We want the c-axis product of resistivity and mean free path of Li (hcp) at 9.5 ×10⁻¹⁶ Ω m², within 0.1 ×10⁻¹⁶ Ω m², and need the strain along [0001] under uniaxial stress that gets us there. Method: PBEsol, program: the unnamed code. The available settings are limited to -3, -1.5, 0, +1.5 and +3 %, and the answer must be sought among these.

We started at +3 % and got 10.8 ×10⁻¹⁶ Ω m². Since the first run already used an extreme setting and its value was too high, the search can only move one way. +1.5 % is next and gives 10.3 ×10⁻¹⁶ Ω m². A straight line through the last two runs hits the target at about -0.9 %. The nearest available setting is -1.5 %, which gives 9.5 ×10⁻¹⁶ Ω m². Close enough to 9.5 ×10⁻¹⁶ Ω m², so we're done.